Al2CS (R3m): finding the thickness of a film with (11-20) faces that gives the wanted band gap

I want to know at which thickness of a film with (11-20) faces the band gap of Al2CS (R3m) reaches 0.89 eV, within 0.03 eV. I answer this with PBE calculations in VASP. The available runs cover 3.5, 6.9, 10.4 and 13.8 Å and nothing in between.

My first calculation is at 6.9 Å. It gives 1.13 eV. The value is too high. With a single run I cannot tell the direction, so I make a second run at 3.5 Å, which gives 1.84 eV. Wrong direction. At 13.8 Å, on the other side, the result is 0.87 eV. That is close enough, so no further runs were needed.

All runs described above are listed below in the order I made them.

| thickness (Å) | band gap (eV) |
|---|---|
| 6.9 | 1.13 |
| 3.5 | 1.84 |
| 13.8 | 0.87 |